The question is which of 11 crystals of two elements has a density of 3.31 g/cm³, within 0.20 g/cm³. I calculated the density with PBE in VASP 6.6.1, one candidate at a time.

For each candidate, the mean atomic mass is already available:

| candidate | mean atomic mass (u) |
|---|---|
| Al6O (I4/mmm) | 25.4 |
| Si4Ge (I4/mmm) | 37.0 |
| CaRu (WC type) | 70.6 |
| MoTe2 (cubic Laves) | 117.0 |
| AsO3 (Cu3Au type) | 30.7 |
| SbS (P4/mmm) | 76.9 |
| Ba2Sr (I4_1/amd) | 120.8 |
| Si6Ge (P6/mmm) | 34.4 |
| KP3 (R-3m) | 33.0 |
| PtAs (Fd-3m) | 135.0 |
| AlFe (Cccm) | 41.4 |

For crystals of two elements, earlier results suggest that those with a higher mean atomic mass mostly have a higher density too. That helps narrow down which candidate to try.

The first calculation is for MoTe2. It gives 7.83 g/cm³. That's above the target. Next is CaRu, whose mean atomic mass is lower at 70.6 u, and it gives 5.98 g/cm³. That's too high, so next is a crystal with a lower mean atomic mass: Si6Ge, at 34.4 u. It gives 3.42 g/cm³. This one meets the target of 3.31 g/cm³, so the search ends here after three runs.